**Tuning the lattice parameter c of GeSb2Te3Se (Imm2) by pressure**

Calculations with PET-OMat-S in UPET 0.3.1 are used to find the pressure at which the lattice parameter c of GeSb2Te3Se (Imm2) comes to 11.629 Å, to within 0.040 Å. Calculations are available only at 0, 1, 2 and 3 GPa.

At 0 GPa, the starting point, the calculation gives 12.431 Å. Because pressure usually shortens the lattice parameters, a value that is too high points to 2 GPa as the next setting. This run gives 11.779 Å. The last step moved the value in the right direction but not far enough. The next run is at 3 GPa, further along, and gives 11.605 Å. This satisfies the tolerance. The search therefore ends, having required three runs in total. By interpolation between the runs, the exact target of 11.629 Å would correspond to about 2.86 GPa.

All runs are listed in the following table in the order of their execution.

| pressure (GPa) | c (Å) |
|---|---|
| 0 | 12.431 |
| 2 | 11.779 |
| 3 | 11.605 |